Our task is to find the strain along [001] under uniaxial stress at which Nb2AsP (Pc) has a mean nearest-neighbour distance of 2.5474 Å, within 0.0010 Å. Calculations with PBEsol, run in the unnamed plane-wave code, will answer it. We can carry out runs at -0.75, 0, +0.75 and +1.5 % and at no other settings.

Starting at 0 %, we find 2.5446 Å. So far the value is too low. Physics gives a clear hint here: stretching a crystal usually moves its atoms apart. Following that hint, we move to +1.5 % and obtain 2.5510 Å. A linear estimate from the last two runs puts the target near +0.66 %. The nearest setting we can use is +0.75 %, and it gives 2.5499 Å. The target of 2.5474 Å lies between the results for 0 % and +0.75 %, two neighbouring settings, but neither result is within the tolerance. The closer of the two is +0.75 %, with 2.5499 Å. A straight line between the two results reaches the target at about +0.40 %.